# Finding the biaxial strain in the (0001) plane that gives TiMo3CN3 (P3m1) a wanted volume per atom

At which biaxial strain in the (0001) plane does the volume per atom of TiMo3CN3 (P3m1) reach 9.94 Å³, within 0.02 Å³? To answer this, calculations with PET-OMAD-S in UPET are run at several settings. The settings available for the runs are limited to -1.6, -0.8, 0, +0.8 and +1.6 %.

A first calculation at 0 % returns 9.82 Å³.

The result up to this point is too low. It is known that stretching a crystal usually gives it more volume, so the setting has to be shifted accordingly, and with +0.8 % the calculation gives 9.93 Å³.

The result is close enough to the target value of 9.94 Å³ to fall within the tolerance, and the search is complete after two runs.